At which biaxial strain in the (001) plane does VPO4 (Cmmm) attain a volume per atom of 8.419 Å³, within a tolerance of 0.030 Å³? Calculations with PBEsol in the unnamed plane-wave code are used to answer this. Calculations are available only at the following settings: -2.4, -1.2, 0, +1.2 and +2.4 %.

At 0 %, the starting point, the calculation returns 8.566 Å³. With the value too high, the relation that stretching a crystal usually gives it more volume determines the side on which to continue. The run at -2.4 % returns 8.316 Å³. Fitting a straight line to the two most recent runs gives an estimate of about -1.4 %. The nearest setting that can be used is -1.2 %, where the result is 8.437 Å³. This value agrees with the target of 8.419 Å³ within the tolerance, so no further run is required.